# Finding the biaxial strain in the (110) plane that gives CsRb2ScF6 (I4/m) a target volume per atom

Task: find the biaxial strain in the (110) plane at which the volume per atom of CsRb2ScF6 (I4/m) reaches 20.269 Å³, within 0.050 Å³. Each run calculates the volume per atom with r2SCAN in VASP. The available settings are -2.4, -1.2, 0, +1.2 and +2.4 %. Runs at other settings are not possible.

The search starts at +2.4 % with a result of 20.976 Å³.
With the value too high, the search moves toward +1.2 % because stretching a crystal usually gives it more volume. That run gives 20.729 Å³.
From a straight line through the last two results, the target lies near −1.0 %. At −1.2 %, the closest available setting, the result is 20.234 Å³.
The run at −1.2 % gives 20.234 Å³, which meets the target of 20.269 Å³. The search took three runs.